The aim was to find the biaxial strain in the (001) plane at which the mean nearest-neighbour distance of IrO2 (rutile) came to 1.9980 Å, within 0.0030 Å. The runs used MACE-MPA-0 in MACE. Only a fixed set of settings was available for the simulations: -2.4, -1.2, 0, +1.2 and +2.4 %.

A first calculation at 0 % yielded 1.9823 Å. With the current value too low, the search drew on a basic fact: stretching a crystal usually moves its atoms apart. Following it, the next run was made at +2.4 % and gave 2.0094 Å. The last two runs, joined by a straight line, pointed to roughly +1.4 %. At +1.2 %, the closest setting on offer, the result was 1.9959 Å. That was close enough to 1.9980 Å, and the search ended after three runs.